The target is a mean nearest-neighbour distance of 2.860 Å for Na3YBr6 (Fm-3m), within 0.010 Å. I varied the pressure and calculated each setting with r2SCAN in GPAW. Any run would have to use one of 0, 2, 4 and 6 GPa.

I started at 0 GPa. That gives 3.001 Å.

The current value is too high. The relevant fact here is that pressure usually brings the atoms closer together. Following it, the next setting is 4 GPa. That run gives 2.862 Å. That result meets the target within the tolerance. No further runs are needed.